So here's the problem: for TaC (rock salt), what pressure gives a shear modulus of 249 GPa, to within 1 GPa? We'll work it out with LDA calculations in VASP. We can only run the calculation at a fixed set of settings, namely 0, 2.5, 5 and 7.5 GPa.

At 0 GPa, the first calculation comes out at 236 GPa. So the opening run was at the edge of the range, and it gave too low a value. There is no room to go further out, which means every remaining candidate is on one side. We take 5 GPa next and get 244 GPa. A linear estimate from the last two points puts the target near 8.1 GPa. So we go to 7.5 GPa, the closest available setting, and get 248 GPa. This is close enough to the target of 249 GPa, and we can stop.